The task here is to find the biaxial strain in the (0001) plane that brings the effective hole mass of S (P3_221) to 1.524 mₑ, with a tolerance of 0.003 mₑ. The answer comes from calculations with r2SCAN+D4 using VASP 6.6.1. Calculations are available only at the following settings: -0.75, 0, +0.75 and +1.5 %.

The search begins at 0 %, where the result is 1.468 mₑ. This lies below the target. To learn which way the value moves, we add a run at +0.75 %, and it gives 1.518 mₑ.

Since the last step helped but did not go far enough, the next run is at +1.5 %. It gives 1.525 mₑ. That is close enough to 1.524 mₑ, and the search stops after three runs.